**Value of strain along [010] under uniaxial stress giving a required effective electron mass for TiO2 (C2/m)**

Which strain along [010] under uniaxial stress gives TiO2 (C2/m) an effective electron mass of 2.12 mₑ, within 0.03 mₑ? This is determined with PBEsol in Quantum ESPRESSO 7.5. The crystal structures had been relaxed with PBE before these calculations. The settings open to calculation are 0, +1.2, +2.4 and +3.6 %, and no others.

At 0 % the result is 2.00 mₑ.

The result of the first run, made at an end of the range, is too low. Only settings on one side are left, and +1.2 % comes next, giving 2.13 mₑ.

This is within the tolerance. The search is complete after two runs.